The task is to find which of 11 crystals that contain silicon has a maximum zone-centre phonon frequency without LO shift of 855 cm⁻¹, within 10 cm⁻¹. Single-candidate runs with MACE-MPA-0+D3(BJ) in MACE are used.

Values of the mean nearest-neighbour distance from earlier calculations are given for each candidate in the table below.

| candidate | structure | mean nearest-neighbour distance (Å) |
|---|---|---|
| Cd2SiGeN4 | I-4 | 1.899 |
| Hf2SiGeO8 | R3m | 1.725 |
| MgSiO3 | Ibam | 1.692 |
| Mg4HfSiO8 | F-43m | 1.879 |
| BaSiN2 | P3m1 | 1.943 |
| ZrSi4GeO12 | C2 | 1.655 |
| ZrSi2GeO8 | P2/m | 1.828 |
| Y2SiGeO7 | Cm | 1.790 |
| SiTeO4 | Cmmm | 1.861 |
| SiGe5N8 | I-4 | 1.815 |
| Hf3Si3N8 | C2 | 1.796 |

Trend for crystals that contain silicon from earlier results: larger mean nearest-neighbour distance, mostly lower maximum zone-centre phonon frequency without LO shift. The search follows this trend.

1. First, SiTeO4 is calculated, giving 767 cm⁻¹.
2. The value is below the target. The next candidate, Y2SiGeO7, has a smaller mean nearest-neighbour distance (1.790 Å) and gives 969 cm⁻¹.
3. From the last two results, a linear estimate places the target at a mean nearest-neighbour distance of about 1.830 Å. The candidate nearest to this is ZrSi2GeO8, with a mean nearest-neighbour distance of 1.828 Å. It gives 860 cm⁻¹.

This meets the target within the tolerance, and the search among the crystals ends here.